**Ta3V3GaGe (R3): setting the in-plane stress by biaxial strain in the (10-10) plane**

We want to know at what biaxial strain in the (10-10) plane the in-plane stress of Ta3V3GaGe (R3) comes to -2.2 GPa, give or take 0.4 GPa. To find out, we run PET-MAD-S 1.6 in UPET. The settings we are able to run are -1.5, -0.75, +0.75 and +1.5 %, and no others.

The first run, at -1.5 %, gives -4.0 GPa. We know that more stretching needs more tensile stress. With the current value too low, that points towards -0.75 %, and the run there gives -2.0 GPa. The result lies within the tolerance, which completes the search.